# Finding the pressure that gives AlGaB2N4 (P-6m2) a desired minimum direct gap

The aim here is to find the pressure at which AlGaB2N4 (P-6m2) has a minimum direct gap of 2.73 eV to within 0.02 eV. We address this with PBE+D3(BJ) in Quantum ESPRESSO 7.5. Runs are available at 0, 1, 2 and 4 GPa and at no other settings.

At 0 GPa, the starting point, the result is 2.32 eV. Because the first run was already at a limit of the range and came out too low, the remaining choices all fall on one side. 1 GPa was next in line and produced 2.44 eV. Following a straight line through the two most recent runs, we expect the target around 3.4 GPa. At 4 GPa, the nearest available setting, we obtain 2.73 eV. That result lies within the tolerance, and no further runs were needed. The search took three runs in total.